The task is to find the pressure at which WSi2 (I4/mmm) has a lattice parameter a of 3.210 Å, to within 0.001 Å. Calculations with r2SCAN, run in GPAW 26.7.0, are used for this. Only the settings 0, 1.5, 3, 4.5 and 6 GPa can be computed.

The first run, at 0 GPa, gives 3.217 Å. Result so far: too high. Physical basis for the next step: pressure usually shortens the lattice parameters. Next setting: 3 GPa, giving 3.202 Å. A straight line through the last two runs reaches the target at about 1.4 GPa. The nearest available setting is 1.5 GPa, which gives 3.209 Å. The run at 1.5 GPa gives 3.209 Å, close enough to 3.210 Å. The search ends here after three runs.